Exercise: at which biaxial strain in the (001) plane does the strain normal to the plane of MgZnF4 (Cmmm) reach 1.52 %, within 0.20 %? We answer this with calculations using SevenNet-l3i5 in SevenNet 0.13.0. Calculations are available only at -2, -1, +1 and +2 %.

Start with −1 %. The calculation returns 0.79 %. We have a value that is too low. It is known that a crystal that is stretched in a plane usually gets thinner across it. This points to −2 % as the next setting. That run gives 1.63 %. This meets the target of 1.52 % within the tolerance. The search took two runs.